Crystals of space group R-3c: selection by effective electron mass

Using PBE in CP2K, the effective electron mass is calculated for candidates from a set of 10 crystals of space group R-3c, one after another, until one reaches 0.59 mₑ within 0.03 mₑ. The atomic positions and cell shapes were optimized in advance with another method, PBEsol.

Values of the minimum direct gap for the candidates are known from earlier calculations and are collected below.

```
candidate  minimum direct gap (eV)
Al2Se3                        1.34
LiAsO3                        2.47
LaGaO3                        3.82
YAlO3                         5.18
AlInO3                        2.17
Al2S3                         2.78
ZnCO3                         4.63
MgCO3                         5.61
LaAlO3                        4.02
TiHgO3                        1.47
```

For crystals of space group R-3c, earlier results show a general trend: where the minimum direct gap is larger, the effective electron mass is mostly larger. This trend guides the choice.

1. Starting with LiAsO3, the search obtains an effective electron mass of 0.43 mₑ.
2. This is too low, so the next candidate should have a larger minimum direct gap: Al2S3, with 2.78 eV. It gives 0.46 mₑ.
3. Drawing a straight line through the two most recent results points to a minimum direct gap near 4.12 eV. Among the crystals left, LaAlO3, at 4.02 eV, is nearest, and its result is 0.63 mₑ.
4. From the last two results, a linear estimate puts the target at a minimum direct gap of about 3.73 eV. The best match among the remaining candidates is LaGaO3, with 3.82 eV. It gives 0.49 mₑ.

The search ended without a match. Judging from the results so far and the rule that guided the search, the sought crystal should have a minimum direct gap between 3.82 eV and 4.02 eV, but none of the untried candidates falls in that range. The closest result, 0.63 mₑ, belonged to LaAlO3.